## The pressure required for a chosen lattice parameter a in WSi2 (I4/mmm)

At which pressure does the lattice parameter a of WSi2 (I4/mmm) come to 3.1567 Å, to within 0.0040 Å? We answer this question with PET-OMAD-S calculations in UPET 0.3.1. The admissible settings for a run are 0, 5, 10 and 15 GPa. No other values can be treated.

Starting at 0 GPa, we obtain 3.2042 Å. We know from physics that pressure usually shortens the lattice parameters. With the present value too high, the appropriate next setting is 5 GPa, and the calculation there gives 3.1782 Å.

From a linear estimate based on the last two runs, the target should be reached at about 9.1 GPa. The run at 10 GPa, the nearest possible setting, gives 3.1546 Å. This value is close enough to 3.1567 Å, and the search is complete after three runs.